Suppose we need an elastic constant C13 of 34 GPa, within 6 GPa, and have 10 crystals of space group P4/mmm that contain phosphorus to choose from. Using PET-OMAD-S in UPET 0.3.1, we calculate the elastic constant C13 of one candidate after another.

The table below lists the volume per atom of every candidate, taken from earlier calculations.

| candidate | volume per atom (Å³) |
|---|---|
| Mg2PbPBr3 | 26.017 |
| In2Pt8P | 15.659 |
| Sc5GaP6 | 17.996 |
| Ca6BiPCl6 | 27.642 |
| InPt5P | 15.512 |
| CaMg2PN | 16.355 |
| Ca6SbPCl6 | 27.205 |
| Ca6AsPCl6 | 25.811 |
| YPbPS | 23.630 |
| TaNbP2 | 15.847 |

Earlier results for crystals of space group P4/mmm that contain phosphorus show that those with a larger volume per atom mostly have a lower elastic constant C13. We use this to guide the choice. Starting with In2Pt8P, we get an elastic constant C13 of 168 GPa. The result is above the target, so we move to a larger volume per atom. The crystal Ca6BiPCl6, at 27.642 Å³, gives 12 GPa. Fitting a straight line to the last two points suggests a volume per atom of about 25.952 Å³. The candidate closest to that is Mg2PbPBr3 (26.017 Å³): 17 GPa. Since the value is too low, the next candidate has a smaller volume per atom: Ca6AsPCl6 with 25.811 Å³, giving 14 GPa. Against the rule of thumb, Ca6AsPCl6 took us away from the target. The volume per atom alone does not decide the result, so the search goes on. Since the value is too low, the next candidate has a smaller volume per atom: Sc5GaP6 with 17.996 Å³, giving 36 GPa. That is close enough to the target of 34 GPa, so this crystal is the answer.